Which of 11 crystals of space group Cm that contain copper has a Young's modulus of 134.30 GPa, within 3.00 GPa? The Young's modulus is calculated with SevenNet-0 in SevenNet 0.13.0, one candidate at a time.

Earlier calculations give the volume per atom for every candidate, as listed below.

| candidate | volume per atom (Å³) |
|---|---|
| GaCdCuS3 | 21.276 |
| Co4Cu | 11.142 |
| TaNb2Al7Cu2 | 15.508 |
| CuAg2SeC3S2N3 | 22.147 |
| Zn2CuO3 | 12.190 |
| Sc2Al3InCu3O12 | 11.209 |
| Al2CuAg | 15.184 |
| Al5Cu3AgAu | 15.484 |
| Cu4SiGeTe6 | 27.069 |
| CuAgSi4Sb6 | 27.974 |
| Co2CuRu | 11.940 |

For crystals of space group Cm that contain copper, earlier results link the volume per atom to the Young's modulus: where the volume per atom is larger, the Young's modulus is mostly lower. The choice of candidates follows this. A first calculation for CuAgSi4Sb6 yields 28.03 GPa. With the value too low, the next candidate is Co4Cu, with a smaller volume per atom (11.142 Å³). It yields 132.60 GPa. The crystal matches the target of 134.30 GPa. The search ends after two runs.